At what biaxial strain in the (001) plane does the volume per atom of ZnSn3O4 (Pmm2) reach 17.112 Å³, within 0.030 Å³? We answer this with PBE+D3(BJ) calculations in SIESTA. Runs are limited to -2.25, -1.5, -0.75 and 0 %, and no intermediate settings are available.

We begin at 0 %, which gives 17.610 Å³. So far the value is too high. It is known that stretching a crystal usually gives it more volume. The search therefore moves to -0.75 %, which gives 17.474 Å³. The last two results define a straight line that meets the target at about -2.75 %. At -2.25 %, the nearest setting available, the value is 17.094 Å³. With this, the target of 17.112 Å³ is met within the tolerance, and the search stops here.